Among 12 chlorine-doped crystals, we look for a substitution energy of -0.86 eV, within 0.20 eV. Calculations with PBEsol in VASP handle one candidate at a time.

Earlier calculations already give the change in volume per atom of each candidate. The table below lists them.

| candidate | crystal structure | defect | change in volume (%) |
|---|---|---|---|
| Cu7AgO4 | P2/m | Cl-doped, cell of 24 atoms | 2.5 |
| BaZrO3 | I4/mcm | Cl-doped, cell of 30 atoms | 3.3 |
| Ta4NbC5 | R-3m | Cl-doped, cell of 40 atoms | 2.5 |
| Zr2SN2 | P6_3/mmc | Cl-doped, cell of 30 atoms | 1.0 |
| Cd2HgTeS2 | P3m1 | Cl-doped, cell of 24 atoms | 3.2 |
| Zr2InC | P6_3/mmc | Cl-doped, cell of 32 atoms | 1.2 |
| TaWN2 | Pmm2 | Cl-doped, cell of 32 atoms | 2.8 |
| CdPbTe2 | R-3m | Cl-doped, cell of 28 atoms | 0.2 |
| CdSn2Te2Se | P3m1 | Cl-doped, cell of 24 atoms | 0.7 |
| MgCd2SeS2 | Cm | Cl-doped, −2.4% biaxial strain in the (11-20) plane, cell of 24 atoms | 1.8 |
| PbO2 | rutile | Cl-doped, cell of 24 atoms | 4.9 |
| Sr3AlO | Pm-3m | Cl-doped, cell of 40 atoms | 3.8 |

The choice of candidates draws on a trend seen in chlorine-doped crystals. There, a larger change in volume per atom mostly goes with a higher substitution energy. The first candidate is Cl-doped CdSn2Te2Se. Its substitution energy comes out at -0.24 eV. That is too high, so the next candidate should have a smaller change in volume per atom. The choice is Cl-doped CdPbTe2, whose change in volume per atom is 0.2 %. It gives -0.95 eV. That result is close enough to the target of -0.86 eV. The search ends with this crystal.